The target is a mean nearest-neighbour distance of 2.574 Å for NaLiNb2Se6 (R32), with an accepted deviation of 0.005 Å. The required pressure is found from a series of MACE-MPA-0 calculations in MACE 0.3.16. The available settings are limited to 0, 1.5, 3 and 6 GPa, and no runs are possible at other values.

The initial setting is 6 GPa, for which the calculation gives 2.509 Å. The value obtained so far is too low. Since pressure usually brings the atoms closer together, the next run is made with 1.5 GPa, which gives 2.577 Å. The search therefore ends, the target of 2.574 Å having been reached within the tolerance after two runs. If the results are interpolated, a value of exactly 2.574 Å corresponds to a setting of about 1.70 GPa.